We look for the share of Sb replaced by Bi that gives B4SbAsP2 (Pmm2) a volume per atom of 13.678 Å³, within 0.020 Å³. Each run is a PET-OMAD-S calculation in UPET. Runs were possible at a fixed set of settings only. These were 0, 33.3, 66.7 and 100 %.

The search begins at 0 %, with a result of 13.445 Å³. The first run sat at one end of the range of settings, and its value was too low. That leaves only settings on one side. The next run uses 66.7 %. It gives 13.691 Å³. That meets the target of 13.678 Å³, so the search is over.